# Determination of the pressure at which Hf3TiO8 (Pmmm) attains a given lattice parameter a

The lattice parameter a of Hf3TiO8 (Pmmm) is to be brought to 3.5135 Å, with a tolerance of 0.0009 Å, by varying the pressure. All values are obtained from r2SCAN calculations in VASP. It is assumed that runs are possible at 0, 1.5, 3 and 4.5 GPa and at no other settings.

First, the calculation is carried out at 0 GPa. The result is 3.5321 Å. The next setting is fixed by the observation that pressure usually shortens the lattice parameters. As the present value is too high, the run is made at 1.5 GPa. It gives 3.5257 Å. Drawing a straight line through the two most recent results places the target at about 4.4 GPa. The calculation is carried out at 4.5 GPa, the setting closest to this, giving 3.5135 Å. The result agrees with the target within the tolerance, so the search is stopped after three runs.

All runs described above are listed below in the order in which they were carried out.

```
pressure (GPa)   a (Å)
0               3.5321
1.5             3.5257
4.5             3.5135
```